# Matching a target formation energy within crystals that contain nickel

We are looking for a crystal among 9 crystals that contain nickel with a formation energy of -0.42 eV/atom, give or take 0.02 eV/atom. Each candidate is calculated in turn with r2SCAN+rVV10 in the unnamed plane-wave code.

For each candidate, the mean nearest-neighbour distance is already known from earlier calculations:

| candidate | structure | mean nearest-neighbour distance (Å) |
|---|---|---|
| VNi4Mo | Pmmm | 2.486 |
| In3NiPd | P3m1 | 2.683 |
| BeNi | CsCl type | 2.237 |
| ZrNiSi2Ge2 | C2 | 2.568 |
| NiPdSiGe | Pm | 2.352 |
| Ni2Cu7 | P-31m | 2.489 |
| Ni2PdRuSi2Ge2 | Pm | 2.347 |
| InNi4Ge3 | Im-3m | 2.574 |
| NiPtGe | P4/nmm | 2.383 |

To choose among the candidates, we lean on earlier results for crystals that contain nickel. In those, a larger mean nearest-neighbour distance mostly came with a higher formation energy.

We start with Ni2Cu7, which gives 0.02 eV/atom. To bring the value down, we choose a crystal with a smaller mean nearest-neighbour distance, namely BeNi (2.237 Å). The result is -0.46 eV/atom. The result is below the target, so we move to a larger mean nearest-neighbour distance and try Ni2PdRuSi2Ge2, at 2.347 Å. It gives -0.43 eV/atom. This is close enough to the target of -0.42 eV/atom, so the search ends with this crystal after three runs.